The task is to determine at which biaxial strain in the (010) plane the mean nearest-neighbour distance of PdPtSiGe (Pm) comes to 2.4776 Å within 0.0020 Å. Each run is a PBEsol calculation in the unnamed plane-wave code. The setting cannot be varied freely here, because results can be obtained at 0, +1, +2 and +3 % and at no other values.

At +3 %, the starting point, the result is 2.4803 Å. So far the value is too high. Since stretching a crystal usually moves its atoms apart, the next setting should lie on the side that corrects this, and we therefore try +2 %, which gives 2.4728 Å. Both neighbouring settings, +2 % and +3 %, miss the target of 2.4776 Å, one from each side, and neither comes within the tolerance. We therefore take the closer, +3 %, with 2.4803 Å. A linear estimate between the two results suggests that the target would be met at about +2.6 %, a setting not among those available.